The question was which of these 11 crystals of three elements reaches a minimum direct gap of 3.802 eV, give or take 0.070 eV. I worked through them one by one with GLLB-SC in GPAW. The atomic positions and cells were taken from a prior PBEsol relaxation. The table below gives the mean atomic mass of each candidate, known before the search.

```json
[
  {"candidate": "Si2GeN4", "structure": "Cc", "mean atomic mass (u)": 26.4},
  {"candidate": "BaTeSe", "structure": "Fmmm", "mean atomic mass (u)": 114.6},
  {"candidate": "AlAgO2", "structure": "P6_3/mmc", "mean atomic mass (u)": 41.7},
  {"candidate": "Al4AsP3", "structure": "Pm", "mean atomic mass (u)": 34.5},
  {"candidate": "ZnSiP2", "structure": "I-42d", "mean atomic mass (u)": 38.9},
  {"candidate": "Na2PdC2", "structure": "P-3m1", "mean atomic mass (u)": 35.3},
  {"candidate": "KBiS2", "structure": "R-3m", "mean atomic mass (u)": 78.0},
  {"candidate": "ZnAl2S4", "structure": "spinel", "mean atomic mass (u)": 35.4},
  {"candidate": "TiGe3O8", "structure": "Immm", "mean atomic mass (u)": 32.8},
  {"candidate": "Ga3AsP2", "structure": "Imm2", "mean atomic mass (u)": 57.7},
  {"candidate": "Zn3CdS4", "structure": "P3m1", "mean atomic mass (u)": 54.6}
]
```

Among crystals of three elements, a higher mean atomic mass has mostly gone with a smaller minimum direct gap in earlier results. I let that steer which candidate to try. I started with Ga3AsP2, whose minimum direct gap came out at 2.308 eV. Too low. Next I took Si2GeN4, whose mean atomic mass is lower (26.4 u), and got 5.415 eV. Joining the last two results with a straight line, I expected the target at a mean atomic mass of roughly 42.6 u. So I took AlAgO2 (41.7 u) and got 3.788 eV. So this one fits, and I did not need to look further.